This search looks for a crystal with an elastic constant C13 of 45.3 GPa, within 4.0 GPa, among 9 crystals that contain germanium. Each candidate is calculated separately with PET-OMat-S as implemented in UPET. The table below lists the volume per atom of each candidate, taken from earlier calculations.

| candidate | structure | volume per atom (Å³) |
|---|---|---|
| Li3Ge2 | P4/mbm | 16.975 |
| BaNi2SiGe | I4mm | 19.999 |
| TaGeC2 | R3m | 13.385 |
| Ti3Co3SiGe2 | P-6 | 13.521 |
| Si4Ge2SnC3 | I-4m2 | 15.558 |
| Si3Ge4Pb | P3m1 | 24.420 |
| Nb3Co3SiGe2 | P-62m | 14.104 |
| Mn6GaGe | P4/mmm | 12.184 |
| Zr10Ge7 | P-31m | 19.666 |

Earlier results for crystals that contain germanium show that those with a larger volume per atom mostly have a lower elastic constant C13. This guides the choice of candidates. The search begins with Nb3Co3SiGe2, which gives 155.7 GPa. The result is too high. The next candidate therefore has a larger volume per atom: Si3Ge4Pb, at 24.420 Å³, which gives 40.7 GPa. Since the value falls short of the target, the search moves to a smaller volume per atom and takes BaNi2SiGe (19.999 Å³). Its result is 43.3 GPa. The result agrees with the target of 45.3 GPa within the tolerance, and this crystal is therefore the one that was sought.